At what biaxial strain in the (010) plane does the volume per atom of GaAlAs2 (C222) reach 22.5 Å³, within 0.1 Å³? Calculations with GFN1-xTB in tblite answer this. Runs are possible only at -1.5, 0, +1.5 and +3 %.

At 0 %, the result is 22.8 Å³.

The result is too high, and stretching a crystal usually gives it more volume. So −1.5 % is the next setting. It yields 22.5 Å³. Close enough to the target of 22.5 Å³. The search ends after two runs.